This exercise finds the share of Ta replaced by Nb giving TiTaC2 (P2/m) a formation energy of -0.8837 eV/atom, within 0.0030 eV/atom. All runs are PET-OMAD-S calculations in UPET. The choice of settings is limited to 0, 33.3, 66.7 and 100 %.

A first run at 66.7 % returns -0.8427 eV/atom. The result exceeds the target. A second run at 33.3 % is needed to see the trend, and it yields -0.8659 eV/atom. A straight line through the last two points hits the target at about 8 %. At 0 %, the closest available, we obtain -0.8853 eV/atom. The deviation from the target of -0.8837 eV/atom is within the tolerance, so no further runs are needed.

The table below lists all runs described above, in the order in which they were made.

| share replaced (%) | formation energy (eV/atom) |
|---|---|
| 66.7 | -0.8427 |
| 33.3 | -0.8659 |
| 0 | -0.8853 |